Screening crystals that contain tellurium for a target effective electron mass

Goal: an effective electron mass of 0.134 mₑ, within 0.007 mₑ, among 9 crystals that contain tellurium. One candidate per run, calculated with MS2 in VASP. Structure relaxation was done separately, with r2SCAN.

Earlier calculations give the minimum direct gap of each candidate:

| candidate | structure | minimum direct gap (eV) |
|---|---|---|
| Cd6HgTe6Se | Cm | 0.59 |
| Cd6Te4SeS | C222 | 0.82 |
| AlAgSnTe4 | I-4 | 1.11 |
| Zn3Te2Se | Imm2 | 1.34 |
| Zn6Te4SeS | C222 | 1.32 |
| Mg6Te4SeS | C222 | 2.70 |
| Zn5HgTe6 | Cm | 1.04 |
| Zn4Te2SeS | P3m1 | 0.60 |
| Mg4Te3Se | P-4m2 | 2.77 |

Earlier results for crystals that contain tellurium indicate that those with a larger minimum direct gap mostly have a larger effective electron mass, and the search uses this. The first candidate is Cd6HgTe6Se, with an effective electron mass of 0.059 mₑ. The result lies below the target, so the search moves to a larger minimum direct gap. AlAgSnTe4, at 1.11 eV, gives 0.398 mₑ. The result lies above the target, so the search moves to a smaller minimum direct gap. Zn4Te2SeS, at 0.60 eV, gives 0.138 mₑ. This is the crystal being looked for. The search ends after three runs.